# Locating the biaxial strain in the (001) plane that yields a desired density for Fe8Co7Ni (P4/mmm)

The aim is a density of 8.302 g/cm³ (tolerance 0.006 g/cm³) for Fe8Co7Ni (P4/mmm), to be reached by varying the biaxial strain in the (001) plane. Calculations use PBE in VASP. The accessible settings are restricted to -1, -0.5, 0, +0.5 and +1 %.

We start at 0 % and obtain 8.270 g/cm³. -1 % is chosen next because the value is too low and stretching a crystal usually lowers its density. This run gives 8.328 g/cm³. From a straight line through the last two runs, the target lies near -0.55 %. Running at the nearest setting, -0.5 %, yields 8.301 g/cm³. The search is complete after three runs, since this value matches the target within the tolerance.